# Crystals that contain palladium: locating a crystal with a chosen longitudinal speed of sound

This search covers 10 crystals that contain palladium. We seek a longitudinal speed of sound of 4.638 km/s within 0.070 km/s. Each candidate is calculated in turn with PBE in CP2K.

Earlier calculations provide the following values of volume per atom.

```
candidate           volume per atom (Å³)
Pd3Ru (Cu3Au type)                  15.0
CuPd3Sn2 (Immm)                     17.9
AgAuPd6Sn4 (P-3m1)                  18.2
TiPd3 (Cu3Au type)                  15.2
Pd3Ir (Cu3Au type)                  15.1
Cd3Pd (Cu3Au type)                  19.4
Au3Pd (Cu3Au type)                  17.2
LuPd3 (Cu3Au type)                  17.2
Pd3Ge (Cu3Au type)                  15.4
HgPd3 (Cu3Au type)                  16.7
```

Among crystals that contain palladium, those with a larger volume per atom mostly have a lower longitudinal speed of sound, according to earlier results. The search uses this trend. The first candidate is LuPd3. Its longitudinal speed of sound comes out at 4.221 km/s. Below the target, the search moves to a smaller volume per atom and takes HgPd3 (16.7 Å³). This gives 3.801 km/s. Against expectation, HgPd3 moved the result away from the target. Volume per atom is only part of the picture. The search continues. Since the value is too low, we try Pd3Ru. Its volume per atom of 15.0 Å³ is smaller. The result is 5.206 km/s. A linear estimate from the last two results points to a volume per atom near 15.7 Å³. The closest remaining candidate is Pd3Ge (15.4 Å³). Its result is 4.609 km/s. This is the crystal sought. In total, four runs were made.